**Searching crystals that contain cadmium for a target minimum direct gap**

Goal: among 12 crystals that contain cadmium, one with a minimum direct gap of 1.014 eV, within 0.050 eV. Candidates run one by one with MS2 in GPAW. Geometries come from an earlier relaxation with PBE.

Mean atomic mass is known for all candidates and listed here:

| candidate | structure | mean atomic mass (u) |
|---|---|---|
| Mg3Zn2CdTe6 | P3m1 | 90.14 |
| ZnCd2SeS2 | P3m1 | 72.22 |
| Mg3Zn2CdS6 | P3m1 | 42.37 |
| RbKCd2F6 | Fm-3m | 46.34 |
| ZnCd3Se4 | P3m1 | 89.81 |
| Cd2SeS | P3m1 | 83.96 |
| ZnCd2S3 | P3m1 | 64.40 |
| Mg3Zn2CdSe6 | P3m1 | 65.83 |
| MgCd2SeS2 | P3m1 | 65.37 |
| MgZnCdSe3 | P3m1 | 73.17 |
| BeCd2SeS2 | P3m1 | 62.82 |
| ZnCd3S4 | P3m1 | 66.36 |

Earlier results for crystals that contain cadmium show that those with a higher mean atomic mass mostly have a smaller minimum direct gap. This guides the choice.

1. Run 1 is ZnCd3S4, with minimum direct gap at 1.496 eV.
2. To bring the result down, MgZnCdSe3 was tried, having a higher mean atomic mass of 73.17 u. It gives 1.410 eV.
3. This is too high, so a crystal with a higher mean atomic mass is taken next: Cd2SeS, whose mean atomic mass is 83.96 u. It gives 1.005 eV.

That meets the target. The search ends with this crystal after three runs.